We want to know at which strain along [001] under uniaxial stress the band gap of TiSn3Se4S4 (C2/m) comes to 0.367 eV, allowing a deviation of 0.010 eV. Calculations with r2SCAN+rVV10 in VASP give the answer. For the structure relaxation, r2SCAN was used, which is not the method behind the values shown here. The set of allowed settings is limited to -1.2, 0, +1.2 and +2.4 %.

The search begins with a run at +2.4 %, which gives 0.390 eV. The first run used a setting at one end of the range, and its value came out too high. Only settings on one side remain, so the next run uses 0 %. It gives 0.259 eV. The target is bracketed by the runs at 0 % and +2.4 %. A run at +1.2 %, in between, gives 0.335 eV. Here the search stops without success. The results for the neighbouring settings +1.2 % and +2.4 % fall on opposite sides of 0.367 eV, and both miss the tolerance. The closer one is +2.4 %, at 0.390 eV. A straight-line estimate between them gives about +1.9 %.